We search for the biaxial strain in the (0001) plane that brings the Poisson's ratio of MgGeN2 (P3m1) to 0.2656 ± 0.0030. All runs use PBEsol in Quantum ESPRESSO. The choice of setting is limited to -3, -1.5, 0, +1.5 and +3 %.

A first calculation at 0 % yields 0.2787. The result exceeds the target. With one point the direction is unknown, so we try -1.5 %, which gives 0.2936. A straight line through the last two runs reaches the target at about +1.3 %. The nearest available setting is +1.5 %. It gives 0.2658. The value 0.2658 at +1.5 % meets the target of 0.2656. This took three runs.